For HfSnSe3S (P3m1), the pressure is varied until the calculated maximum zone-centre phonon frequency without LO shift equals 338.8 cm⁻¹ within 0.9 cm⁻¹. All runs use PET-OMat-S+D3(BJ) in UPET. Calculations are available only at the following settings: 0, 1.5, 3 and 4.5 GPa.

A first calculation at 0 GPa yields 320.1 cm⁻¹.

The first run used the setting at one end of the available range, and its result was too low. Only settings on one side therefore remain, and the next run uses 3 GPa. It gives 332.9 cm⁻¹.

A straight line through the last two runs reaches the target at about 4.4 GPa. The nearest available setting is 4.5 GPa, which gives 338.4 cm⁻¹.

This is within the tolerance of the target, and the search ends.

For reference, the complete set of runs is tabulated below in the sequence in which they were carried out.

| pressure (GPa) | max. phonon at Γ, no LO shift (cm⁻¹) |
|---|---|
| 0 | 320.1 |
| 3 | 332.9 |
| 4.5 | 338.4 |